## AlInP2 (P-4m2): setting the band gap by way of the strain along [001] under uniaxial stress

We want the strain along [001] under uniaxial stress at which AlInP2 (P-4m2) has a band gap of 1.450 eV, give or take 0.005 eV. To find it we run LDA calculations with ABINIT 10.8.3. Keep in mind, though, that runs are possible at 0, +0.8, +1.6 and +2.4 % and nowhere in between.

First we try +0.8 %. That gives 1.421 eV.

That's below the target. Since one run can't tell us the direction, we add a run at +1.6 %, which gives 1.390 eV.

Following a straight line through the last two results lands us near +0.05 %. Running at the closest setting, 0 %, we get 1.452 eV.

So we have hit the target of 1.450 eV within the tolerance, and it took three runs in total.